The question is at which biaxial strain in the (001) plane the band gap of LaNbO4 (C2/c) reaches 6.014 eV, within 0.020 eV. Calculations with HSE06@PBE in GPAW 26.7.0 answer it. These calculations start from structures relaxed with PBEsol. The available runs are limited to -1.5, 0, +1.5 and +3 %.

A first run is made at 0 %. The result is 5.585 eV.

The result is too low, but one run cannot show which way to move. A second run at +1.5 % gives 5.723 eV.

The target is not yet reached, though the step went the right way. The next run at +3 % gives 6.017 eV.

That is within the tolerance, so no further run is needed.